At which pressure does the lattice parameter a of Hf2NiRuSi2 (R-3m) reach 3.9173 Å, within 0.0030 Å? This is answered with PET-OMat-S calculations in UPET 0.3.1. Calculations can be carried out only at the following settings: 0, 1.5, 3 and 6 GPa.

A first run at 0 GPa yields 3.9555 Å. Because pressure usually shortens the lattice parameters, a value that is too high indicates which side to search next. The choice is 3 GPa, giving 3.9193 Å. That result lies within the tolerance, so the search stops here after two runs.